**Search for the share of Zr replaced by Sn that gives Zr2Si2SO7 (Cm) the wanted effective electron mass**

For Zr2Si2SO7 (Cm), the share of Zr replaced by Sn was sought at which the calculated effective electron mass equals 0.333 mₑ within 0.030 mₑ. All runs used r2SCAN in VASP 6.6.1. At 0, 25, 50, 75 and 100 %, and at no other setting, runs could be performed.

At 0 %, the initial value is 1.863 mₑ. At the outermost setting the value already exceeded the target, which leaves settings on one side only. Of these, 25 % is run next, with a result of 0.839 mₑ. The last step went in the right direction but not far enough, so the next run is at 50 %, which gives 0.580 mₑ. Next, 75 % is chosen as the available setting nearest to 74 %, where a straight line through the last two results meets the target. It gives 0.414 mₑ. Moving in the same direction but further, to 100 %, yields 0.335 mₑ. With this value inside the tolerance, the search is complete.